Identification of a crystal with a target minimum direct gap among crystals of space group C2/m that contain oxygen

Calculations with r2SCAN in VASP are used to search 9 crystals of space group C2/m that contain oxygen for one with a minimum direct gap of 3.3 eV, within 0.1 eV. Only one candidate is calculated at a time.

Earlier calculations provide the formation energy for every candidate, as given in the following table.

```
candidate,formation energy (eV/atom)
TlCu7O4,-0.522
Ba4NbInO8,-2.927
HfTiO4,-3.587
YCu3Au2O6,-1.011
Hf2Al2O7,-3.403
Ga2In2GeO8,-1.934
AlInCu2O4,-1.781
Sc2Sn2O7,-2.632
Ti2SiGeO8,-2.838
```

Earlier results for crystals of space group C2/m that contain oxygen show a tendency for a higher formation energy to go with a smaller minimum direct gap, and this tendency guides the search. Hf2Al2O7 is calculated first. The result is 4.2 eV. Since the result exceeds the target, the next candidate should have a higher formation energy. Ti2SiGeO8 is chosen (−2.838 eV/atom), and 1.6 eV is obtained. A straight line through the last two results puts the target at a formation energy of about −3.207 eV/atom. Of the remaining candidates, Ba4NbInO8 comes nearest (−2.927 eV/atom), and it gives 3.3 eV. This crystal meets the target within the tolerance, and no further candidates are examined after three runs.